Among 12 crystals of space group Immm, we look for one with an effective electron mass of 1.6 mₑ, within 0.1 mₑ. Each candidate is calculated in turn with r2SCAN in VASP.

The candidates and their band gaps, as found in earlier calculations, are these:

| candidate | band gap (eV) |
|---|---|
| Zr4HfO10 | 3.9 |
| TiSi2GeO8 | 2.1 |
| HfTiSi2O8 | 1.8 |
| Zr2HfSiO8 | 3.1 |
| Sc2TeS2 | 1.1 |
| TaNb3Al4O16 | 1.9 |
| AlIn2N3 | 1.4 |
| MgPb2S3 | 0.9 |
| Mg5Zn2Se7 | 0.6 |
| Mg5Zn2S7 | 1.4 |
| AlGa2N3 | 1.9 |
| LuTaO4 | 3.5 |

Within crystals of space group Immm, earlier results link a larger band gap to a larger effective electron mass in most cases. This points the search to the next candidate.

1. We begin with TaNb3Al4O16. Its effective electron mass comes out as 0.9 mₑ.
2. Since the value falls short of the target, LuTaO4 follows, with a larger band gap of 3.5 eV. It yields 1.6 mₑ.

With a value this close to the target of 1.6 mₑ, this crystal is the answer, found after two runs.